Which of these 12 crystals of space group P2_1/c that contain oxygen reaches a volume per atom of 11.11 Å³, within 0.10 Å³? Candidates are calculated singly with PBEsol in VASP. The mean atomic mass of each candidate is already known:

| candidate | mean atomic mass (u) |
|---|---|
| LiAgCO3 | 29 |
| SnO2 | 50 |
| TiNbO4 | 34 |
| Ge2O3 | 39 |
| CO2 | 15 |
| SbNO | 51 |
| MgSc2ZrO6 | 30 |
| CaLa2NbO6 | 51 |
| NaLa2TaO6 | 58 |
| La2MgZrO6 | 49 |
| MgVBiO5 | 46 |
| TaAsO | 91 |

Earlier results for crystals of space group P2_1/c that contain oxygen show mean atomic mass and volume per atom mostly rising together: a higher mean atomic mass, a larger volume per atom. The next candidate is chosen accordingly.

First, NaLa2TaO6. Its volume per atom comes out as 13.71 Å³. To bring the value down, we choose a lower mean atomic mass. TiNbO4 has 34 u and gives 11.06 Å³. This crystal meets the tolerance and ends the search.